At which biaxial strain in the (0001) plane does the mean nearest-neighbour distance of Zr2Hf2NbN5 (R3m) reach 2.2389 Å, within 0.0009 Å? We answer this with SevenNet-0 calculations in SevenNet. Runs can be performed at -4.5, -3, -1.5 and 0 %, but not at any intermediate setting.

We start at 0 %, which gives 2.2457 Å. Because stretching a crystal usually moves its atoms apart, a value that is too high points toward -3 %. That run gives 2.2332 Å.

A straight line through the last two runs reaches the target at about -1.6 %. The nearest available setting, -1.5 %, gives 2.2389 Å. The result falls within the tolerance, and no further runs are needed.